Our aim is a lattice parameter c of 7.02 Å for In2AsP (R3m), within 0.03 Å. The setting to vary is the share of In replaced by Al, and each run is a PBE calculation in VASP. Runs can be done at 0, 25, 50, 75 and 100 %, but not at any setting in between or beyond.

Our starting point is 50 %, which gives 7.15 Å.

We are above the target, and with only one run we cannot say which way to go. Trying 75 % gives 7.02 Å. That meets the target of 7.02 Å. The search is complete after two runs.